The maximum zone-centre phonon frequency without LO shift across crystals of space group P4_2/mmc and how to hit a target

This section looks for a crystal among 9 crystals of space group P4_2/mmc whose maximum zone-centre phonon frequency without LO shift is 646.6 cm⁻¹, give or take 20.0 cm⁻¹. Candidates are calculated one by one with r2SCAN in the unnamed plane-wave code. Below we list the mean atomic mass, which is already available for all candidates.

```
candidate  mean atomic mass (u)
NiO                          37
PtSe                        137
PtTe                        161
PtO                         106
CuSe                         71
LiPbN                        76
PtS                         114
CuS                          48
CuO                          40
```

Looking at earlier results for crystals of space group P4_2/mmc, a higher mean atomic mass usually comes with a lower maximum zone-centre phonon frequency without LO shift. The search makes use of this. Starting with PtS, the calculation gives 473.7 cm⁻¹. The last result is too low, which points to a crystal with a lower mean atomic mass. For LiPbN, with 76 u, we get 750.0 cm⁻¹. The last result is too high, which points to a crystal with a higher mean atomic mass. For PtO, with 106 u, we get 640.9 cm⁻¹. This is the crystal we were looking for, so the search stops here.